## Biaxial strain in the (0001) plane required for a target band gap in Y2AlInN4 (P3m1)

This entry documents a search for the biaxial strain in the (0001) plane at which Y2AlInN4 (P3m1) attains a band gap of 1.157 eV (tolerance 0.005 eV), using PBEsol in VASP 6.6.1. Calculations are available only at the following settings: -1, -0.5, 0, +0.5 and +1 %.

A first calculation at +0.5 % gives 1.095 eV. Being too low, the result calls for a second run. With no direction known from one run, +1 % is chosen, giving 1.036 eV. From the last two points, a linear estimate puts the target at roughly -0.03 %. The nearest setting is 0 %, where the result is 1.143 eV. Moving further in the same direction, the next run is made at -1 %. It gives 1.169 eV. A linear estimate from the last two results places the target near -0.54 %. The closest setting, -0.5 %, gives 1.156 eV. This value lies within the tolerance of the target, and the search stops after five runs.